**Matching a desired shear modulus among crystals that contain indium**

One of 13 crystals that contain indium is wanted with a shear modulus of 76.2 GPa, within 2.0 GPa. Candidates are calculated one at a time with PET-OMat-S, using UPET.

Each candidate's formation energy has been calculated before, and those values are collected below.

| candidate | structure | formation energy (eV/atom) |
|---|---|---|
| YIn2Ru3 | P6/mmm | 0.08 |
| ThInTe | P4/nmm | −0.81 |
| La6In2CN | Fm-3m | −0.64 |
| AlGa2In2As4P | Cm | −0.32 |
| MnInNiAu | P-43m | −0.05 |
| GaInSbN | Pmm2 | 0.10 |
| AlGa3In2Sb4As2 | Cm | −0.15 |
| Y4InAgHg2 | R-3m | −0.47 |
| In2NiS4 | spinel | −0.41 |
| Al3In2Sb4P | R3m | −0.14 |
| YSc2Ga2InN6 | Cm | −0.85 |
| In2CoNi2 | P3m1 | 0.09 |
| Al5Ga2InN8 | P-42m | −1.00 |

Past results for crystals that contain indium suggest that a higher formation energy mostly comes with a lower shear modulus. The search leans on that tendency when picking candidates.

The first candidate is AlGa2In2As4P, and its shear modulus comes out at 33.1 GPa. The result falls short, which calls for a crystal with a lower formation energy. The choice falls on Al5Ga2InN8, at −1.00 eV/atom, and the calculation gives 108.8 GPa. Following a straight line through the last two points leads to a formation energy of about −0.71 eV/atom. The best match left is La6In2CN, with −0.64 eV/atom, and the calculation returns 40.3 GPa. Drawing a straight line through the two latest results suggests a formation energy of roughly −0.83 eV/atom. The nearest remaining candidate is ThInTe, at −0.81 eV/atom, which yields 29.5 GPa. With ThInTe, the value went the wrong way, which shows that the formation energy is not the only thing that matters. Even so, the search carries on. Being too low, the result points towards a lower formation energy, so YSc2Ga2InN6 is tried next. Its formation energy is −0.85 eV/atom, and it yields 75.7 GPa. This result is close enough to the target of 76.2 GPa, which makes this crystal the one sought.